Which of 11 crystals of space group I4/mmm that contain oxygen has a Young's modulus of 55 GPa, within 6 GPa, is examined here with SevenNet-0 in SevenNet 0.13.0, the Young's modulus being calculated for one candidate at a time. As a starting point, the formation energy of each candidate, as determined in earlier calculations, is shown below.

```
candidate      formation energy (eV/atom)
Sr4Bi2O                             −1.49
Sr4P2O                              −1.55
Sc2SeO2                             −2.92
Sr4As2O                             −1.63
Sr4Hf3O10                           −3.33
Ba2Hf2SO5                           −3.06
CaLa2Cu2O6                          −2.33
Li3SbO4                             −1.83
Ba4Hf2TiNbO12                       −3.19
Mg5Cd2O7                            −2.15
Sr4Sb2O                             −1.59
```

In earlier results for crystals of space group I4/mmm that contain oxygen, crystals with a higher formation energy were mostly found to have a lower Young's modulus, and this was taken into account in choosing the next candidate.

The first candidate is Sr4Sb2O, for which a Young's modulus of 42 GPa is obtained. The value is too low, and Sr4As2O, having a lower formation energy of −1.63 eV/atom, is therefore examined. It gives 49 GPa. The target of 55 GPa is reached within the tolerance, and the search was completed after two runs with this crystal.